## Finding the biaxial strain in the (001) plane that gives CaSe (rock salt) a set lattice thermal conductivity at 300 K

The aim is to find the biaxial strain in the (001) plane that gives CaSe (rock salt) a lattice thermal conductivity at 300 K of 15.9 W/(m K), to within 0.2 W/(m K). We run calculations with PET-MAD-S 1.6 in UPET 0.3.1 to find it. Only the following settings are possible for the runs: -3, -2, -1 and 0 %.

The first run is at 0 %. It gives 14.7 W/(m K).

The search started at one end of the range, and the result was too low. That leaves only the settings on one side. I chose -1 % for the next run. The result was 15.8 W/(m K).

So the target of 15.9 W/(m K) is met within the tolerance. It took two runs.